Biaxial strain in the (001) plane as a means of setting the strain normal to the plane of TiO2 (P4_2/mnm)

The aim is to identify the biaxial strain in the (001) plane for which TiO2 (P4_2/mnm) exhibits a strain normal to the plane of 0.467 % within 0.070 %. The calculations employ PBEsol as implemented in VASP. In the present work, only the settings -1, -0.5, +0.5 and +1 % were accessible to calculation.

An initial calculation at -0.5 % yields 0.333 %. The value obtained so far is too low. Since a crystal that is stretched in a plane usually gets thinner across it, the next run used -1 %, which gave 0.674 %. With the target of 0.467 % falling between the results for -1 % and -0.5 %, and no further setting available between them, the search ends without a result inside the tolerance. The nearest value, 0.333 %, is obtained for -0.5 %. By linear interpolation, the target would correspond to approximately -0.70 %.